I wanted to know at which pressure the density of K2Na2I2O (I4/mmm) would come to 3.384 g/cm³, within 0.030 g/cm³. This was worked out with PBEsol calculations in VASP 6.6.1. The only settings at which runs could be carried out were 0, 1, 2 and 4 GPa.

At 0 GPa, the first calculation gave 3.078 g/cm³. At this point the value was too low. From physics, pressure raises the density. Following this, 1 GPa was run next and gave 3.239 g/cm³. A straight line through the last two runs reached the target at about 1.9 GPa. The nearest available setting was 2 GPa, which gave 3.375 g/cm³. Since this lay within the tolerance, no further runs were needed, and three runs had been made in total.